Minimum direct gap across crystals of three elements: progress toward a match

Which of 8 crystals of three elements has a minimum direct gap of 0.8 eV, within 0.1 eV? To answer this, we calculated the minimum direct gap of the candidates one at a time, with rSCAN in VASP 6.6.1. The geometries entering these calculations come from an earlier relaxation with r2SCAN+rVV10. The following table lists the candidates together with their mean atomic mass, known in advance.

| candidate | structure | mean atomic mass (u) |
|---|---|---|
| GaBN2 | P-6m2 | 27.14 |
| GaBN2 | Aem2 | 27.14 |
| SnSb2Te4 | R-3m | 124.66 |
| W4Te7Se | P3m1 | 142.29 |
| GaBAs2 | P-6m2 | 57.59 |
| GaBP2 | P-6m2 | 35.62 |
| AlBN2 | P-6m2 | 16.45 |
| AlBN2 | P-3m1 | 16.45 |

Earlier results for crystals of three elements show that those with a higher mean atomic mass mostly have a smaller minimum direct gap, and this was used to guide the choice of candidates.

1. The first candidate was GaBN2 (P-6m2), whose minimum direct gap came out as 2.1 eV.
2. With the value above the target, we moved to GaBAs2, whose mean atomic mass of 57.59 u is higher, and found 0.8 eV.

With this result the sought crystal had been found, and no further candidates were examined.